At which biaxial strain in the (0001) plane does the density of Ta2NbN3 (P-6) come to 12.10 g/cm³, within 0.03 g/cm³? This is answered with calculations using PBE in VASP. The choice is limited to -3.6, -2.4, -1.2 and 0 %, because runs were possible only at these settings.

The first run, at 0 %, gives 11.90 g/cm³.

Up to this point the value was too low. It is known that stretching a crystal usually lowers its density, so the search moved to -2.4 % and obtained 12.33 g/cm³.

A straight line through the last two runs reaches the target at about -1.1 %. The nearest available setting is -1.2 %, which gives 12.11 g/cm³.

This meets the target within the tolerance, which ended the search.